Goal: find the biaxial strain in the (001) plane at which Si11Ge5 (Pm) has a volume per atom of 21.42 Å³ within 0.03 Å³, using PBE calculations in CP2K 2026.2. Runs are possible only at -1, -0.5, 0, +0.5 and +1 %.

Starting at -0.5 % yields 21.25 Å³. So far the result is too low. Because stretching a crystal usually gives it more volume, the search turns to 0 %. The run there gives 21.42 Å³. The target of 21.42 Å³ is met within the tolerance, and the search is complete after two runs.